**Dependence of the band gap of MgSe (wurtzite) on share of Se replaced by S**

To locate the share of Se replaced by S that brings the band gap of MgSe (wurtzite) to 3.304 eV (tolerance 0.040 eV), we carried out a series of PBEsol calculations with Quantum ESPRESSO. Calculations are available only at the following settings: 0, 33.3, 50, 83.3 and 100 %.

The first run, at 0 %, gives 2.517 eV. The first run used the extreme setting and returned a value that was too low. This left settings on a single side of it, of which 33.3 % was tried next. The result was 2.726 eV. The value approached the target but did not reach it. A run further along, at 83.3 %, gives 3.139 eV. Since the last step was in the correct direction but insufficient, we continued to 100 %, which gives 3.311 eV. This agrees with the target of 3.304 eV within the tolerance, and the search ends after four runs.